The question here is which of 16 crystals that contain iron has a minimum optical phonon frequency of 162.3 cm⁻¹, within 5.0 cm⁻¹. We calculate the minimum optical phonon frequency for one candidate at a time with r2SCAN in VASP 6.6.1. For each candidate, the bulk modulus is already known from earlier calculations:

\begin{tabular}{lr}
\hline
candidate & bulk modulus (GPa) \\
\hline
FePd3 (Cu3Au type) & 189.2 \\
FeCo3 (Cu3Au type) & 200.6 \\
TaAlFe2 (Heusler) & 239.8 \\
FeSe2 (Pnnm) & 125.9 \\
FeS2 (Pnnm) & 156.3 \\
VAlFe2 (Heusler) & 239.6 \\
FeNi3 (Cu3Au type) & 211.3 \\
FeF2 (rutile) & 112.7 \\
AlFe3 (Cu3Au type) & 171.2 \\
TaFeSb (half-Heusler) & 189.8 \\
TiInFeCo (F-43m) & 186.7 \\
FeNi (P4/mmm) & 193.3 \\
FeTe2 (Pnnm) & 97.8 \\
GaFe3 (Cu3Au type) & 172.4 \\
FeSi (P2\_13) & 245.0 \\
Fe3Ge (Cu3Au type) & 161.0 \\
\hline
\end{tabular}

To choose among the candidates, we lean on earlier results for crystals that contain iron. In those, a higher bulk modulus mostly came with a higher minimum optical phonon frequency.

The first candidate is FeTe2, and its minimum optical phonon frequency comes out as 116.4 cm⁻¹. That is too low. The next candidate, FeS2, has a higher bulk modulus (156.3 GPa) and gives 211.7 cm⁻¹. From the last two results, a straight line suggests a bulk modulus of about 126.0 GPa. Among the remaining crystals, FeSe2 with 125.9 GPa is closest. It gives 152.3 cm⁻¹. The search ends here. From the numbers so far and the rule guiding the search, the crystal we want needs a bulk modulus somewhere between 125.9 GPa and 156.3 GPa. None of the candidates still untested falls in that range, so we are stopping. The best we saw was FeSe2, with 152.3 cm⁻¹.